Band gap of TiO2 (Pbca) as a function of biaxial strain in the (100) plane

At what biaxial strain in the (100) plane does the band gap of TiO2 (Pbca) come to 2.38 eV, within 0.01 eV? Calculations with PBE in SIESTA 5.4.2 answer this. Values exist only at -1.5, 0, +1.5 and +3 %, with no intermediate settings.

A first calculation at -1.5 % yields 2.28 eV. Since the result at the extreme setting was already too low, the search continues on the one remaining side with 0 %, which gives 2.35 eV. The last step went the right way but not far enough, so +1.5 % is next, giving 2.42 eV. The target of 2.38 eV lies between the results for the adjacent settings 0 % and +1.5 %, neither of which is within the tolerance. The search therefore ends without a match. The nearest result, 2.35 eV, belongs to 0 %, and linear interpolation places the target at about +0.6 %.